Calculations with PBEsol in VASP were used to find the strain along [100] under uniaxial stress at which SiGeSn2O8 (Pmmm) attains a minimum direct gap of 1.07 eV, within 0.01 eV. Runs are restricted to the settings -0.5, 0, +0.5 and +1 %.

At 0 %, the first calculation yielded 1.04 eV. As the value was too low and the direction of change was not yet known, a second run was made at +1 %. It gave 0.99 eV.

A straight line through the last two runs reaches the target at about -0.60 %. The nearest available setting, -0.5 %, gave 1.07 eV. This result is within the tolerance, so the search was concluded.